**Searching crystals that contain lead for a target effective electron mass**

Using rev-vdW-DF2 in VASP 6.6.1, we go through 10 crystals that contain lead one by one, looking for an effective electron mass of 0.132 mₑ within 0.030 mₑ.

The table below lists the band gap for each candidate, taken from earlier calculations.

| candidate | structure | band gap (eV) |
|---|---|---|
| Ge3PbTe2SeS | Pm | 0.31 |
| Ag2PbPI | P3m1 | 0.60 |
| SnPbCl4 | P2/m | 2.15 |
| PbSe | Cmcm | 0.73 |
| PbSeO3 | P2_1/m | 2.87 |
| GePbO2 | Pc | 1.57 |
| ZnPb2F6 | Immm | 3.88 |
| CuPbH12N2O6 | P-1 | 0.63 |
| VPb3PO8 | R3m | 3.09 |
| MgPbO2 | Amm2 | 0.77 |

For crystals that contain lead, earlier calculations suggest that the band gap and the effective electron mass tend to rise together: a larger band gap mostly means a larger effective electron mass. That guides which candidate to try. The search begins with SnPbCl4. Its effective electron mass is 0.531 mₑ. The result is too high, so the next band gap should be smaller. Ag2PbPI has 0.60 eV. It gives 0.152 mₑ. That matches the target of 0.132 mₑ, and the search ends after two runs.